Tuning the mean nearest-neighbour distance of La2CuO4 (Cmce) by changing the biaxial strain in the (001) plane

The task was to find the biaxial strain in the (001) plane that brought the mean nearest-neighbour distance of La2CuO4 (Cmce) to 2.1423 Å, within 0.0008 Å. Each run was a PBEsol calculation done in VASP 6.6.1. We restricted ourselves to -1, 0, +1 and +2 %, because no calculations could be carried out at any other setting.

At 0 %, the first calculation gave 2.1370 Å.

At this point the value was too low. We knew that stretching a crystal usually moves its atoms apart, so we chose +2 % as the next setting, on the side that this pointed to. It gave 2.1486 Å.

Using a linear estimate from the last two runs, we expected the target at about +0.9 %. The run at +1 %, the nearest available setting, gave 2.1425 Å.

That result fell within the tolerance of the target, and we ended the search after three runs.